Sought: the share of Si replaced by Sn at which Si (diamond) has a lattice parameter a of 5.875 Å, within 0.060 Å. Calculations with PBEsol in VASP. The available settings are limited to 0, 37.5, 50, 75 and 100 %.

Starting at 75 %, the result is 6.264 Å. Too high, direction unknown from one run. Second run at 100 % gives 6.538 Å. A straight line through the last two results points to about 40 %. The nearest setting, 37.5 %, gives 5.850 Å. The search is complete after three runs, as this result lies within tolerance.